# Finding the biaxial strain in the (100) plane at which Al2Ru (Fddd) reaches a target in-plane stress

At which biaxial strain in the (100) plane does the in-plane stress of Al2Ru (Fddd) reach 1.64 GPa, within 0.40 GPa? Calculations with rev-vdW-DF2 in CP2K 2026.2 answer this. Calculations can be done at -1, -0.5, +0.5 and +1 % and at no other setting.

Starting at +1 %, the result is 3.57 GPa. It is known that more stretching needs more tensile stress. With the current value too high, the search continues at +0.5 %, which yields 1.83 GPa. This agrees with 1.64 GPa to within the tolerance, and the search is complete.